Among 11 crystals that contain selenium, a minimum direct gap of 0.380 eV (tolerance 0.040 eV) is sought. Each candidate is calculated in turn with PBE+D2 using ABINIT 10.8.3. Structure relaxation was done separately, with PBE+D3(BJ), before these calculations. The table below lists the mean atomic mass already known for each candidate.

| candidate | structure | mean atomic mass (u) |
|---|---|---|
| ScAsTe2Se | R3m | 91 |
| Al3Se2S | Cm | 45 |
| Mo2TeSe3 | P3m1 | 93 |
| MoSe2 | P6_3/mmc | 85 |
| Mo2SeS3 | P3m1 | 61 |
| Ga2TeSe | R3m | 87 |
| Mo3Se2S4 | P1 | 64 |
| Ga4TeSe2S | P3m1 | 75 |
| Na4SrSe2F2 | P4/mmm | 42 |
| In3Se2S | Cm | 89 |
| Mo2Te3Se | P3m1 | 109 |

In earlier results for crystals that contain selenium, the minimum direct gap is mostly smaller when the mean atomic mass is higher. This is used to choose the next candidate. The search starts with Al3Se2S, which gives 1.382 eV. The result exceeds the target. Next is a crystal with a higher mean atomic mass, ScAsTe2Se (91 u), which gives 0.380 eV. The target value 0.380 eV is met by this crystal, and the search stops.